Calculations with PBEsol in GPAW, made one candidate at a time, are used to find which of 8 rubidium-doped crystals reaches a gap between filled and empty levels of 6.91 eV, within 0.20 eV. The distance to the site's neighbours of every candidate is known from earlier calculations and is listed here.

| candidate | crystal structure | defect | mean distance to neighbours (Å) |
|---|---|---|---|
| BaCu2S2 | I4/mmm | Rb-doped, cell of 25 atoms | 3.27 |
| K2PtH4 | I4/mmm | Rb-doped, cell of 28 atoms | 2.89 |
| CsSi | I4_1/acd | Rb-doped, cell of 32 atoms | 3.78 |
| KHF2 | I4/mcm | Rb-doped, cell of 32 atoms | 2.82 |
| K4HgP2 | R-3m | Rb-doped, cell of 28 atoms | 3.65 |
| K2NaCl3 | P-3m1 | Rb-doped, cell of 24 atoms | 3.16 |
| KMgH3 | cubic perovskite | Rb-doped, cell of 40 atoms | 2.84 |
| CsH | rock salt | Rb-doped, cell of 54 atoms | 3.03 |

Earlier results for rubidium-doped crystals show that those with a larger distance to the site's neighbours mostly have a smaller gap between filled and empty levels, which helps to guide the choice.

First up is Rb-doped CsSi: its gap between filled and empty levels comes out at 1.10 eV. Too low, so we turn to a smaller distance to the site's neighbours, choosing Rb-doped K2PtH4 (2.89 Å), which gives 2.57 eV. Since the value is below the target, a crystal with a smaller distance to the site's neighbours comes next. Rb-doped KHF2, whose distance to the site's neighbours is 2.82 Å, yields 7.05 eV. With that result, the search has found its crystal, after three runs.